### Search for the pressure that yields a target mean nearest-neighbour distance in ScZnAlC2 (P-4m2)

For ScZnAlC2 (P-4m2), the pressure yielding a mean nearest-neighbour distance of 2.2127 Å to within 0.0010 Å is sought. PBE calculations with VASP are used for this purpose. The search was confined to the discrete settings 0, 1.5, 3, 4.5 and 6 GPa.

An initial run at 0 GPa yields 2.2240 Å. The value obtained so far was too high. Since pressure usually brings the atoms closer together, the search was moved to 1.5 GPa, where 2.2163 Å was obtained. Since the target has not yet been reached, the setting is moved further in the same direction to 3 GPa, where 2.2089 Å is obtained. No setting meets the tolerance. The neighbouring settings 1.5 GPa and 3 GPa give results either side of the target of 2.2127 Å, but neither lies close enough. The nearer is 1.5 GPa, with 2.2163 Å, and a straight line between the two results reaches 2.2127 Å at about 2.2 GPa.

Every run is reported in the table below in the order in which it was made.

| pressure (GPa) | mean nearest-neighbour distance (Å) |
|---|---|
| 0 | 2.2240 |
| 1.5 | 2.2163 |
| 3 | 2.2089 |